From 9 films with (110) faces that contain phosphorus, a crystal with an electron affinity of 3.935 eV, within 0.040 eV, was sought. Each candidate was calculated individually with HSE06@PBE in GPAW. The geometries used here were taken from earlier relaxations with PBEsol.

For each candidate, the band gap was already available from earlier calculations and is listed here.

| candidate | crystal structure | film | band gap (eV) |
|---|---|---|---|
| GaInP2(110) | I-42d | 8.0 Å | 1.94 |
| GaP(110) | zinc blende | 5.8 Å | 0.99 |
| ZnSnSbP(110) | – | 9 Å, P at the surface | 0.75 |
| AlGaInP3(110) | C222_1 | 5.3 Å | 1.68 |
| InP(110) | zinc blende | 8.4 Å | 1.93 |
| LiZnP(110) | – | 8 Å, Li at the surface | 2.04 |
| Ga2AsP(110) | I-42d | 17.7 Å | 1.56 |
| GaPO4(110) | C222_1 | 5.0 Å | 6.39 |
| Si4PN3O2(110) | – | 9 Å, P at the surface | 2.92 |

For films with (110) faces that contain phosphorus, previous results indicated that a larger band gap was mostly accompanied by a smaller electron affinity. This trend was used to choose the next candidate.

The first candidate was GaP(110), for which the electron affinity came out as 4.818 eV. As the last result was too high, the search moved to a larger band gap and took Si4PN3O2(110) (2.92 eV), giving 3.484 eV. A linear estimate from the two most recent results put the target near a band gap of 2.27 eV. The closest remaining candidate was LiZnP(110), with 2.04 eV, which yielded 2.507 eV. The rule of thumb failed for LiZnP(110), whose result lay further from the target. The band gap alone was therefore not decisive, and the search went on. The next candidate, Ga2AsP(110), was chosen for its smaller band gap of 1.56 eV, because the previous value was too low. It gave 3.911 eV. This crystal was therefore the one sought, and the search ended.